### Matching a desired formation energy across crystals that contain titanium

The aim is to identify one of 11 crystals that contain titanium with a formation energy of -1.567 eV/atom, accurate to 0.060 eV/atom, and r2SCAN calculations in the unnamed code are carried out candidate by candidate. The volume per atom of each candidate is known from earlier calculations and is listed in the following table.

```
candidate           volume per atom (Å³)
Hf2TiMoN2 (Amm2)                  13.716
Ti2Al5Ag (Amm2)                   15.820
KTi2PC (P4mm)                     22.056
TiNbRhMo (F-43m)                  15.663
TiAgRhRu (F-43m)                  14.920
TiNi4PbO8 (F-43m)                 10.980
TiAl3Ni2 (P4/mmm)                 13.145
Li5TiAs2N (P4/mmm)                13.700
ZrHfTi2N4 (P4mm)                  10.818
TiS2 (Pca2_1)                     17.431
HfTi5N6 (C2/m)                     9.898
```

Since earlier results for crystals that contain titanium show that those with a larger volume per atom mostly have a higher formation energy, the volume per atom of each candidate offered a guide to where its formation energy would lie. Beginning with TiAgRhRu, one obtains a formation energy of -0.095 eV/atom. Too high a result leads next to HfTi5N6, whose volume per atom of 9.898 Å³ is smaller, and the calculation gives -1.929 eV/atom. On a linear estimate from the two latest results, the target corresponds to a volume per atom of roughly 10.889 Å³, so ZrHfTi2N4 (10.818 Å³), the closest of those left, is calculated next and yields -1.889 eV/atom. Too low a result leads next to TiAl3Ni2, whose volume per atom of 13.145 Å³ is larger, and the calculation gives -0.611 eV/atom. A straight line through the last two points indicates a volume per atom of about 11.404 Å³, and TiNi4PbO8, whose volume per atom of 10.980 Å³ is the nearest among the rest, returns -1.588 eV/atom. This crystal is therefore the one that was sought, and the search ended there.